## Finding the thickness of a film with (100) faces at which YAl3N4 (C2/m) reaches a target mean nearest-neighbour distance

Calculations with MACE-MPA-0 in MACE are used to find the thickness of a film with (100) faces at which the mean nearest-neighbour distance of YAl3N4 (C2/m) equals 1.994 Å to within 0.003 Å. Only the settings 4.9, 9.9, 14.8 and 19.8 Å were available for the runs.

The first run, at 4.9 Å, gives 1.913 Å.

Because the opening run already used the outermost setting and came out too low, the search could move in one direction only. The next run used 9.9 Å, with the result 1.972 Å.

Although the last step moved toward the target, it fell short, and 14.8 Å is tried next, giving 1.988 Å.

Moving on in the same direction, the next run is at 19.8 Å and gives 1.996 Å.

Here the tolerance is met, and the search stops after four runs in total.